Step by step: setting the strain normal to the plane of ZrHf2TiO8 (P2) with the biaxial strain in the (001) plane

Our goal is a strain normal to the plane of 1.35 % for ZrHf2TiO8 (P2), within 0.30 %, and the setting we can change is the biaxial strain in the (001) plane. We find it by running PBEsol calculations in VASP 6.6.1. It helps to know from the start that runs are possible only at -2, -1, +1 and +2 % and at no setting in between.

To start, we run the calculation at +2 %. It gives −2.50 %. The value so far is too low. We know that a crystal that is stretched in a plane usually gets thinner across it, so the next setting should lie on the side this points to. We try +1 %, which gives −1.30 %. The last two runs define a straight line, and that line reaches the target near −1.2 %. The closest setting on offer is −1 %. It gives 1.40 %. This is within the tolerance, so we stop. In total the search needed three runs.